# Screening crystals that contain strontium for a chosen entropy at 298 K

Our task is to find, among 16 crystals that contain strontium, a crystal with an entropy at 298 K of 25.8 J/(K·mol of atoms), within 0.7 J/(K·mol of atoms). Each candidate is calculated in turn with PET-OMAD-S, using UPET 0.3.1.

The following table summarises the mean nearest-neighbour distance for all candidates, as obtained in earlier calculations.

| candidate | structure | mean nearest-neighbour distance (Å) |
|---|---|---|
| SrPd2Si2 | I4/mmm | 2.623 |
| Sr2Ge | Pnma | 3.171 |
| BaSrAl8 | Cmmm | 2.805 |
| BaSr3Te4 | Pm-3m | 3.351 |
| SrTe | rock salt | 3.304 |
| BaSrMg4Sb4 | C2/m | 2.972 |
| Sr2CaBi2 | P-3m1 | 3.325 |
| SrSi | Cmcm | 2.842 |
| SrCd2Si2 | I4/mmm | 2.699 |
| SrCd2Sb2 | P-3m1 | 2.955 |
| BaSr3Cl8 | Pm-3m | 3.015 |
| SrPd5 | P6/mmm | 2.743 |
| SrGaSiH | P3m1 | 2.101 |
| Sr3SnO | Pm-3m | 2.756 |
| SrCa3Br2N2 | Pm | 2.603 |
| SrCaCd4P4 | C2/m | 2.680 |

Our choice is guided by earlier results for crystals that contain strontium, in which a larger mean nearest-neighbour distance mostly went along with a higher entropy at 298 K.

Beginning with SrPd2Si2, we find an entropy at 298 K of 32.8 J/(K·mol of atoms). As the last result is too high, we pick SrGaSiH, whose mean nearest-neighbour distance of 2.101 Å is smaller, and find 25.9 J/(K·mol of atoms). That falls within the tolerance, so the search ends here with this crystal after two runs.